**Dependence of the mean nearest-neighbour distance of SrZrO3 (I4/mcm) on the strain along [001] under uniaxial stress**

This section determines the strain along [001] under uniaxial stress that brings the mean nearest-neighbour distance of SrZrO3 (I4/mcm) to 2.225 Å, to within 0.001 Å, using BLYP as implemented in SIESTA 5.4.2. Calculations are available only at the settings -1.6, -0.8, 0, +0.8 and +1.6 %.

A first calculation at +1.6 % gives a value of 2.240 Å. The value so far is too high. Since stretching a crystal usually moves its atoms apart, the next run used 0 %, which gave 2.232 Å. The last two results, joined by a straight line, point to about -1.40 %. Since the nearest available setting is -1.6 %, the next run is made there. It gives 2.218 Å. A straight line fitted to the previous two runs crosses the target at about -0.80 %. The next calculation uses the closest available setting, -0.8 %, and yields 2.225 Å. The result falls within the tolerance, which ends the search after four runs.

The complete sequence of runs is shown in the table that follows, from first to last.

```
strain (%)	mean nearest-neighbour distance (Å)
1.6	2.240
0	2.232
-1.6	2.218
-0.8	2.225
```